The task is to find the biaxial strain in the (0001) plane that brings the in-plane stress of MoTeS (P3m1) to 0.92 GPa within 0.20 GPa. To this end, calculations were performed with PBE+D3(BJ) in VASP 6.6.1. The runs are restricted to -1, -0.5, +0.5 and +1 %, and no other settings are available.

The initial run was made at +1 % and produced 2.03 GPa.

It is established that more stretching needs more tensile stress. Given that the value so far is too high, the next setting to examine is +0.5 %, and its result is 1.03 GPa. This lies within the tolerance of the target, and the search is concluded after two runs.